This memo records a search for the strain along [010] under uniaxial stress at which Al2In2AsN3 (Cm) has a density of 5.591 g/cm³, within 0.005 g/cm³, using LDA in CP2K. The accessible settings are limited to -2.4, -1.2, 0, +1.2 and +2.4 %.

Starting at −2.4 %, the calculation gives 5.610 g/cm³. Status: too high. Because stretching a crystal usually lowers its density, the search moves to 0 %, which yields 5.561 g/cm³.

By a linear estimate, the target lies at about −1.5 %. Running at the nearest available setting, −1.2 %, gives 5.588 g/cm³. The target of 5.591 g/cm³ is met within tolerance, and the search stops here.

The runs are summarized below in the sequence in which they were carried out.

| strain (%) | density (g/cm³) |
|---|---|
| −2.4 | 5.610 |
| 0 | 5.561 |
| −1.2 | 5.588 |